For SrSnO3 (Pnma), we search for the strain along [010] under uniaxial stress at which the band gap equals 1.739 eV within 0.008 eV. All runs use PBE in VASP. Runs are possible at -1, 0, +1 and +2 %, and at no other setting.

We start at 0 % and obtain 1.717 eV. The result lies below the target. To find the direction, we run at -1 %, which yields 1.755 eV. Between the neighbouring settings -1 % and 0 % the result passes the target 1.739 eV, but neither run lands within the tolerance. Of the two, -1 % gives the closer value, 1.755 eV. Interpolating linearly, we place the target at roughly -0.6 %.